We seek the share of O replaced by Se at which MgO (rock salt) has a volume per atom of 9.24 Å³, to within 0.50 Å³, and we use LDA in Quantum ESPRESSO to find it. We can run the calculation only at 0, 25, 75 and 100 %.

We begin at 100 % and obtain 19.60 Å³.
With the first run at the outermost setting and its value too high, all remaining settings lie on a single side. The calculation therefore continues with 75 %, which yields 17.39 Å³.
Still short of the target after a step in the right direction, we go on to 25 % and obtain 12.12 Å³.
We continue in the same direction, since the last step does not go far enough, and run at 0 %. This gives 9.02 Å³.
The result is close enough to the target of 9.24 Å³, so no further run is needed.